Screening crystals that contain arsenic by Young's modulus

Among 12 crystals that contain arsenic, one with a Young's modulus of 91.76 GPa, within 5.00 GPa, is wanted. The calculations are done with PBEsol in the unnamed code, candidate by candidate. From earlier calculations, the candidates have the following values of formation energy.

| candidate | structure | formation energy (eV/atom) |
|---|---|---|
| B4AsP3 | R3m | -0.33 |
| Al4SbAs3 | Pm-3m | -0.12 |
| GaIn2AsP2 | Cm | -0.25 |
| Al2AsP | P-6m2 | -0.33 |
| GaIn6As7 | R3 | -0.21 |
| Zn2Si2SbAs3 | C2 | -0.10 |
| ZnSiSbAs | I2_12_12_1 | -0.03 |
| Ga6SbAsP4 | C222 | -0.31 |
| TiVAs | P4/nmm | -0.47 |
| Al6SbAsP4 | C222 | -0.44 |
| In4BiAs3 | P-43m | -0.10 |
| In3AsN2 | I-4m2 | 0.10 |

The choice of candidate is guided by earlier results for crystals that contain arsenic, in which a higher formation energy mostly came with a lower Young's modulus.

A first calculation for GaIn6As7 gives 71.72 GPa. The value lies below the target. We therefore choose a crystal with a lower formation energy, namely GaIn2AsP2 (-0.25 eV/atom), which gives 89.83 GPa. The search ends here, as this crystal matches what we were looking for.